At what strain along [0001] under uniaxial stress is the birefringence of B5As2P3 (R3m) equal to -0.0200, within 0.0070? PBEsol calculations in VASP give the answer. Runs are possible only at the following settings: -3, -1.5, 0, +1.5 and +3 %.

At 0 % the result is 0.0152.

The result is too high, and a single run cannot tell which way to move. At +3 % it is 0.0994.

The last two results, joined by a straight line, hit the target at about −1.3 %. A run at −1.5 %, the nearest setting, gives -0.0183.

This is within the tolerance of the target, so the search ends.